The question taken up next concerns BP (zinc blende): which share of B replaced by Al gives it a longitudinal speed of sound of 7.9 km/s, to within 0.2 km/s? It is settled by calculations with PBEsol in ABINIT 10.8.3. Calculations are available at 0, 25, 50, 75 and 100 % and at no other settings.

At 50 %, the starting point, the result is 9.0 km/s. Too high as it stands, the result leaves open which direction to take, so a second calculation follows at 75 %. It yields 8.4 km/s. The linear estimate from the last two runs is about 96 %, and the nearest available setting, 100 %, yields 7.9 km/s. That is close enough to the target of 7.9 km/s, so no further run is needed.